We look among 14 crystals that contain oxygen for one with a density of 5.70 g/cm³, within 0.10 g/cm³. The candidates are calculated one after the other with PW91, using SIESTA. The mean atomic mass is already known for every candidate and is listed in the table below.

| candidate | structure | mean atomic mass (u) |
|---|---|---|
| SrTi2PbO6 | Fm-3m | 48.65 |
| AlCuO2 | R-3m | 30.63 |
| ZrTiO4 | Cmmm | 33.85 |
| Sr2ZrNbO6 | P4/mmm | 45.54 |
| Ba2ZrSnO6 | Fm-3m | 58.06 |
| TaVO5 | Pmc2_1 | 44.56 |
| Ba3Hf2SnO9 | P-3m1 | 68.78 |
| CdO | rock salt | 64.20 |
| TaNbP2O10 | P4mm | 35.41 |
| Ba2LaTaO6 | C2/m | 69.05 |
| PbZrO3 | cubic perovskite | 69.28 |
| Y2O3 | P-3m1 | 45.16 |
| Cs2SrSiO4 | P-3m1 | 55.69 |
| Li2SiO3 | Cmc2_1 | 14.99 |

Earlier results for crystals that contain oxygen show that those with a higher mean atomic mass mostly have a higher density. This guides the choice of the next candidate.

Starting with Li2SiO3, we obtain a density of 2.45 g/cm³. As the result lies below the target, the next choice is SrTi2PbO6, with a higher mean atomic mass of 48.65 u. It gives 6.56 g/cm³. Assuming a straight line through the last two results gives an estimated mean atomic mass of 41.61 u. Of the candidates still open, TaVO5, with 44.56 u, is closest. It gives 4.69 g/cm³. The last two results, taken on a straight line, point to a mean atomic mass of about 46.77 u. We therefore take Sr2ZrNbO6, whose mean atomic mass of 45.54 u is nearest, and obtain 5.40 g/cm³. The search ends here without a match. Judging by the results so far and the rule that guided the search, the crystal sought should have a mean atomic mass between 45.54 u and 48.65 u, yet none of the candidates still untried falls in that range. The closest result was that of Sr2ZrNbO6, at 5.40 g/cm³.